Suppose we need the effective electron mass of WMoTe4 (P-6m2) to be 0.369 mₑ, within 0.004 mₑ. Calculations with rev-vdW-DF2 in VASP tell us which pressure achieves this. Calculations are available only at the following settings: 0, 1.5, 3, 4.5 and 6 GPa.

A first calculation at 0 GPa yields 0.458 mₑ. Starting at the limit of the range, the first run gave too high a value. The remaining settings all lie on one side of it. Of these, 3 GPa comes next. Its run gives 0.401 mₑ. A straight line through the last two runs reaches the target at about 4.7 GPa. The nearest available setting is 4.5 GPa, which gives 0.383 mₑ. From a linear estimate based on the last two runs, the target should be reached near 5.7 GPa. The closest setting we can use is 6 GPa, and it yields 0.369 mₑ. That is close enough to the target of 0.369 mₑ, and the search stops.